Matching a desired in-plane Young's modulus within single layers

Which of 11 single layers has an in-plane Young's modulus of 74.65 N/m, within 4.00 N/m? Candidates are calculated one at a time with LDA in the unnamed plane-wave code.

The mean nearest-neighbour distance of each candidate is known from earlier calculations. The values are listed below.

```
candidate  mean nearest-neighbour distance (Å)
Sn4SeS7                                  2.564
PbS                                      2.643
SnS2                                     2.553
WO2                                      2.019
ZrSnSe4                                  2.663
MoSeS                                    2.421
MnBr2                                    2.619
GeS                                      2.362
TaSeS                                    2.482
WSeS                                     2.428
InBiTe3                                  2.941
```

We rely on a trend found in earlier results for single layers. A larger mean nearest-neighbour distance there mostly comes with a lower in-plane Young's modulus. This trend informs which candidate to try. The first candidate is MnBr2, with an in-plane Young's modulus of 33.82 N/m. The result is below the target. A smaller mean nearest-neighbour distance is chosen next: TaSeS, with 2.482 Å, which gives 102.70 N/m. A linear estimate gives a mean nearest-neighbour distance of about 2.538 Å. Among the remaining candidates, SnS2 comes closest at 2.553 Å. It gives 72.79 N/m. The crystal therefore meets the target. No further candidates were examined.